Searching among crystals of three elements for a crystal with a set band gap

I search 11 crystals of three elements for a band gap of 0.98 eV, within 0.09 eV, calculating each candidate in turn with rev-vdW-DF2 in CP2K. For the structures, I used the result of a relaxation with PBEsol done before these runs.

Below, each candidate is listed with its mean atomic mass, which I already have.

| candidate | mean atomic mass (u) |
|---|---|
| ScAlP2 (P3m1) | 33.5 |
| HfSiTe (P4/nmm) | 111.4 |
| NbSi2C3 (P3m1) | 30.9 |
| Si2SnO6 (C2) | 30.1 |
| AgSiB (P6_3/mmc) | 48.9 |
| HfWC (P3m1) | 124.8 |
| ScAgO2 (P6_3/mmc) | 46.2 |
| TaVN (P3m1) | 82.0 |
| TiSi5C6 (P3m1) | 21.7 |
| BaCu2S2 (I4/mmm) | 65.7 |
| ScInN2 (Cm) | 46.9 |

Earlier results for crystals of three elements show that those with a higher mean atomic mass mostly have a smaller value of band gap. I use this to choose the next candidate.

1. For NbSi2C3, the first candidate, the band gap comes out as 0.00 eV.
2. That is too low, so I take a crystal with a lower mean atomic mass next: TiSi5C6, whose mean atomic mass is 21.7 u. It gives 0.97 eV.

That matches the target of 0.98 eV within the tolerance, and I stop after two runs.